Among 10 crystals of space group Pnnm, one with a linear thermal expansion coefficient at 300 K of 7.01 ×10⁻⁶/K, within 0.30 ×10⁻⁶/K, is sought. Candidates are calculated one at a time with PBEsol in Quantum ESPRESSO.

Known values of shear modulus from earlier calculations:

| candidate | shear modulus (GPa) |
|---|---|
| FeS2 | 140.1 |
| CuS2 | 37.0 |
| RuAs2 | 114.5 |
| CaCl2 | 12.4 |
| RuSe2 | 88.8 |
| OsP2 | 164.6 |
| OsAs2 | 127.1 |
| FeP2 | 166.8 |
| FeTe2 | 80.9 |
| OsS2 | 128.4 |

In earlier results for crystals of space group Pnnm, shear modulus and linear thermal expansion coefficient at 300 K mostly move in opposite directions, a higher shear modulus coming with lower values of linear thermal expansion coefficient at 300 K. The next candidate is chosen accordingly.

Calculated first, FeP2 gives 5.51 ×10⁻⁶/K. Too low. Moving to a lower shear modulus, the next candidate is OsP2 (164.6 GPa), which yields 4.36 ×10⁻⁶/K. The step to OsP2 went away from the target despite the rule of thumb. Since the shear modulus is not all that counts, the search goes on. To raise the value toward the target, we move to a lower shear modulus with FeS2, whose shear modulus is 140.1 GPa. Its result is 7.07 ×10⁻⁶/K. This is the crystal that was looked for, and the search ends.